The question here is which biaxial strain in the (001) plane gives ZrPtSi (Pnma) a mean nearest-neighbour distance of 2.576 Å, to within 0.002 Å. Calculations with PBEsol, run in the unnamed code, are used to answer it. We can perform runs at -3, -1.5, 0, +1.5 and +3 %, but at no other settings.

A first calculation at −3 % returns 2.530 Å.

The present result is too low, and stretching a crystal usually moves its atoms apart. This points to −1.5 % as the next setting. There the value comes out at 2.546 Å.

From the last two results a linear estimate of +1.3 % follows. The nearest available setting to this is +1.5 %, which gives 2.573 Å.

The direction was right and the step too short, so +3 % is tried next and yields 2.577 Å.

That is within the tolerance, and no further run is needed.